# Finding the biaxial strain in the (001) plane that brings YNiSb (half-Heusler) to a chosen minimum direct gap

This search asks which biaxial strain in the (001) plane gives YNiSb (half-Heusler) a minimum direct gap of 1.247 eV, to within 0.004 eV. Each step is an LDA calculation in CP2K 2026.2. Each candidate setting must come from this list: -3.6, -2.4, -1.2 and 0 %.

Starting at 0 %, we get 1.334 eV.

No setting lies past the first one, and that first run gives a value that is too high. The search therefore turns to the remaining side and tries -2.4 %, which produces 1.290 eV.

The last step went the right way but not far enough, so we move on to -3.6 %. It gives 1.247 eV.

This result lies close enough to the target of 1.247 eV, and the search ends after three runs.